Picking one of the films with (0001) faces by its band gap

Goal: find which of 10 films with (0001) faces has a band gap of 1.24 eV, within 0.08 eV. We calculate the band gap one candidate at a time with PBEsol in the unnamed plane-wave code.

The mean nearest-neighbour distances of the candidates come from earlier calculations and are listed below.

| candidate | crystal structure | film | mean nearest-neighbour distance (Å) |
|---|---|---|---|
| Sn3N4(0001) | P6_3/m | 3.4 Å | 2.0165 |
| TiNiO3(0001) | R-3 | 4.5 Å | 1.8118 |
| MgNiO3(0001) | R-3 | 18.0 Å | 1.8830 |
| Mg3Sn(0001) | – | 10 Å, Mg at the surface | 3.0998 |
| Si3N4(0001) | P6_3/m | 7.3 Å | 1.6798 |
| SiO2(0001) | P3_221 | 10.9 Å | 1.5967 |
| SnPb3(0001) | P6_3/mmc | 14.1 Å | 3.2824 |
| Mg2PtSn(0001) | P6_3/mmc | 8.4 Å | 2.7117 |
| Ag(0001) | P6_3/mmc | 16.5 Å | 2.8536 |
| GaInO3(0001) | R-3 | 9.4 Å | 1.9842 |

Among films with (0001) faces, a larger mean nearest-neighbour distance mostly goes with a smaller band gap, according to earlier results. The search uses this to pick candidates. We start with Ag(0001) and get 0.00 eV. Since the value is too low, we try Sn3N4(0001), which has a smaller mean nearest-neighbour distance (2.0165 Å). Result: 1.24 eV. This is the crystal we want, and the search ends.